**Finding the share of Tc replaced by Co that gives Tc (hcp) a target lattice parameter c**

We want to find the share of Tc replaced by Co at which Tc (hcp) has a lattice parameter c of 4.3489 Å, give or take 0.0200 Å. The runs use MACE-MPA-0 in MACE. Only the following settings are available for runs: 0, 25, 50, 75 and 100 %.

At 25 %, the first calculation comes out at 4.2773 Å.

That is too low, and one run does not tell us which way to go, so we try 0 % next. It gives 4.3588 Å. Since the value is within the tolerance, the workflow stops at this point.